The biaxial strain in its plane at which Al2SeS (single layer) reaches the wanted maximum zone-centre phonon frequency without LO shift

We looked for the biaxial strain in its plane that brings the maximum zone-centre phonon frequency without LO shift of Al2SeS (single layer) to 491.26 cm⁻¹, with a tolerance of 1.00 cm⁻¹, using r2SCAN in VASP. The runs were limited to -2, -1, 0, +1 and +2 %, so no other settings were available to us.

We started at 0 % and got 479.65 cm⁻¹. Since this is too low and we do not yet know which way the value changes, we also ran +1 %, which gives 474.00 cm⁻¹. A straight line through the last two runs reaches the target at about -2.1 %. The nearest setting we can use is -2 %, and it gives 491.63 cm⁻¹. This meets the target of 491.26 cm⁻¹ within the tolerance, which ends the search.